Which strain along [11-20] under uniaxial stress gives Lu2YF9 (P-3m1) a mean nearest-neighbour distance of 2.2132 Å, within 0.0009 Å, is the question here, and calculations with SevenNet-l3i5 in SevenNet 0.13.0 settle it. Only the settings 0, +1, +2 and +3 % enter the calculations, so the answer must come from among them.

The first run, at 0 %, gives 2.2197 Å.

With the first run at the edge of the range and its value too high, every remaining candidate lies on one side. The search turns to +1 % and obtains 2.2130 Å.

The value now falls within the tolerance, which ends the search after two runs.